The mean nearest-neighbour distance of crystals of two elements: a search for a given value

Of 9 crystals of two elements, the aim was to identify one with a mean nearest-neighbour distance of 2.681 Å, to within 0.010 Å. The mean nearest-neighbour distance was obtained with r2SCAN in the unnamed code, candidate by candidate.

The following table lists the known mean atomic mass of each candidate.

| candidate | structure | mean atomic mass (u) |
|---|---|---|
| ScPt3 | Cu3Au type | 158 |
| ZrO2 | P4_2/mnm | 41 |
| PtRh | P4/nmm | 149 |
| MnAl | CsCl type | 41 |
| MgTe | R3m | 76 |
| AlCu | R-3m | 45 |
| NiCu3 | Pmmm | 62 |
| GeSe | rock salt | 76 |
| V3W | Fm-3m | 84 |

For crystals of two elements, a higher mean atomic mass had mostly coincided with a larger mean nearest-neighbour distance in earlier results, so candidates were selected with this in mind.

First, AlCu was calculated, with a result of 2.587 Å. Since the result was too low, the next candidate was chosen with a higher mean atomic mass. This was NiCu3 (62 u), which gave 2.491 Å. Against the rule of thumb, the result for NiCu3 lay further from the target than before. The mean atomic mass therefore did not account for everything, and the search proceeded. To bring the value up, the search moved to a higher mean atomic mass: V3W, with 84 u, gave 2.622 Å. This was too low, so a crystal with a higher mean atomic mass was tried next: PtRh, with a mean atomic mass of 149 u. It gave 2.685 Å. This was the crystal that had been sought, and the search ended there.